Calculations with PBEsol, performed in VASP, are used to determine the biaxial strain in the (0001) plane at which Al2CuAg (P-6m2) attains a volume per atom of 14.45 Å³, to within 0.02 Å³. The set of settings at which calculations were possible is limited to -1.5, -1, -0.5 and 0 %.

A first run is made at 0 %, giving 14.76 Å³. The value obtained so far is too high. Since stretching a crystal usually gives it more volume, the next run uses −1 %, which gives 14.55 Å³. A straight line through the last two results reaches the target at about −1.48 %. The nearest available setting is −1.5 %, which gives 14.44 Å³. With this result inside the tolerance, the search is complete after three runs.